The aim here is to find the pressure at which Au (fcc) has an elastic constant C44 of 45.2 GPa, give or take 0.5 GPa. Each run uses PBEsol in VASP. Runs can be done only at 0, 1.5, 3, 4.5 and 6 GPa, and at no other settings.

The first run, at 4.5 GPa, gives 42.8 GPa.

Since the result is below the target and one run cannot show the way, the next run is at 6 GPa. It comes out at 45.2 GPa.

That falls within tolerance, which finishes the search in two runs.